### Which strain along [110] under uniaxial stress gives CaO (rock salt) the uniaxial stress we want?

At which strain along [110] under uniaxial stress does the uniaxial stress of CaO (rock salt) reach -4.81 GPa, within 0.50 GPa? I answer this with HSE06 calculations in the unnamed code. For this exercise, runs are possible at -2.4, -1.2, +1.2 and +2.4 % only.

The first calculation is at +2.4 %. It gives 4.45 GPa. The current result is too high. I use the fact that more stretching needs more tensile stress to choose the side, and run -1.2 %. The result is -2.42 GPa.

Drawing a straight line through the last two results, I expect the target near -2.5 %. I run the closest available setting, -2.4 %, and get -4.95 GPa. That is within the tolerance, which ends the search.